This search aimed to find, among 9 point defects in crystals that contain nitrogen, one whose substitution energy came within 0.300 eV of -1.346 eV. Each candidate was calculated in turn with PET-MAD-S 1.6 using UPET 0.3.1. Earlier calculations had provided the change in volume per atom for every candidate. These values are given in the following table.

```
candidate	crystal structure	defect	change in volume (%)
Zr3HfCN3	P3m1	F-doped, cell of 32 atoms	0.188
In2PN	P3m1	Zn-doped, cell of 36 atoms	-1.303
NbMo2CN2	P3m1	F-doped, cell of 24 atoms	1.206
Si2GeN4	Imma	Bi-doped, cell of 28 atoms	4.997
MoN	P6_3/mmc	As-doped, cell of 32 atoms	2.212
Zr2TaNbN4	Pmm2	Hf-doped, cell of 32 atoms	0.503
ZrHf2Ti2N5	C2/m	Sn-doped, cell of 30 atoms	1.886
Hf2TiCN2	P3m1	F-doped, cell of 24 atoms	0.785
In4SbP2N	P-4m2	Ge-doped, cell of 32 atoms	0.730
```

Among point defects in crystals that contain nitrogen, earlier results had shown that a larger change in volume per atom was mostly accompanied by a higher substitution energy. I used this to choose the next candidate.

1. First, Sn-doped ZrHf2Ti2N5 was calculated, with a result of 5.656 eV.
2. The result was too high. A candidate with a smaller change in volume per atom was therefore chosen, F-doped Zr3HfCN3 at 0.188 %, and it gave -3.029 eV.
3. A straight line through the last two results gave about 0.517 % for the change in volume per atom at the target. The candidate left closest to this was Hf-doped Zr2TaNbN4, at 0.503 %, and it gave -1.207 eV.

This crystal therefore matched the target of -1.346 eV, and the search was complete after three runs.